Here we search for the thickness of a film with (11-20) faces that gives MgZnO2 (P3m1) an electron affinity of 3.027 eV, with a tolerance of 0.010 eV, by running HSE06+D3(BJ) calculations in VASP. The geometry of each crystal comes from an earlier relaxation with PBE, a separate method. Runs are available at 4.9, 6.6, 8.2 and 9.9 Å and at no other settings.

Our starting point is 9.9 Å, which gives 3.228 eV. The value from the first run, made at the end of the range, is too high. The remaining settings all lie on one side, so 8.2 Å comes next. It yields 3.176 eV. That was a step the right way but too small. Going on to 6.6 Å gives 3.131 eV. The last step went the right way but not far enough, so we go further, to 4.9 Å. This gives 3.026 eV. This is within the tolerance of the target, so the search ends here after four runs.